**Crystals of three elements: screening by band gap**

The band gap of 11 crystals of three elements is calculated one by one with PBE+D3(BJ) in Quantum ESPRESSO until one comes to 2.300 eV within 0.100 eV. The crystal structures were relaxed beforehand with PBE.

Each candidate with its known mean atomic mass:

| candidate | structure | mean atomic mass (u) |
|---|---|---|
| HgCdSe2 | P-4m2 | 117.7 |
| Mg3Zn2O5 | R-3m | 28.4 |
| GaIn3N4 | P-43m | 58.8 |
| Ga2InN3 | Cm | 49.4 |
| Cu2SeO | P-4m2 | 55.5 |
| AgPTe3 | C2/m | 104.3 |
| Cu3AuCl4 | I4/mmm | 66.2 |
| Zn2CdS3 | P3m1 | 56.6 |
| Al3BN4 | P-43m | 18.5 |
| GeSnO4 | Cc | 42.6 |
| K2AgP | Cmcm | 54.3 |

The candidates are crystals of three elements. Earlier results for crystals of three elements indicate that a higher mean atomic mass mostly comes with a smaller band gap, and this guides which candidate is tried.

The search begins with Cu2SeO, whose band gap comes out at 0.000 eV.

The result falls short of the target. Next is Al3BN4, whose mean atomic mass is lower at 18.5 u, and it gives 3.361 eV.

A straight line through the last two results puts the target at a mean atomic mass of about 30.2 u. Mg3Zn2O5 comes nearest among those left (28.4 u) and gives 2.273 eV.

This crystal is the one sought, and the search ends after three runs.